# Crystals that contain aluminium: a search by effective hole mass

The question is which of 10 crystals that contain aluminium has an effective hole mass of 1.733 mₑ, to within 0.060 mₑ. To answer it, we calculate the effective hole mass candidate by candidate, using mBJ in VASP. A different method, PBE, was used earlier to relax the crystal structures.

The table below lists the band gap for each candidate, taken from earlier calculations.

| candidate | structure | band gap (eV) |
|---|---|---|
| Al3InP4 | R3m | 1.93 |
| AlBAsN | P3m1 | 1.13 |
| AlGaS3 | R3c | 2.40 |
| AlIn3Sb2P2 | Cm | 0.74 |
| AlGa2AsP2 | P3m1 | 2.25 |
| Al2GaIn2Sb5 | Cm | 0.77 |
| YSc2Al2N5 | C2/m | 1.57 |
| AlSb | zinc blende | 1.77 |
| YAlO3 | I4/mcm | 4.90 |
| Al2SeS | Pmn2_1 | 2.71 |

Here is a helpful pattern from earlier results: among crystals that contain aluminium, the band gap and the effective hole mass mostly rise together. So we let the band gap guide our choice.

1. For AlGa2AsP2, the first one we try, the effective hole mass is 0.306 mₑ.
2. That is too low, so next we try a crystal with a larger band gap: YAlO3, whose band gap is 4.90 eV. It gives 2.286 mₑ.
3. The value is above the target. We move to a smaller band gap and pick Al2SeS, with 2.71 eV, which gives 1.692 mₑ.

So this is the crystal we were looking for, and the search stops here after three runs.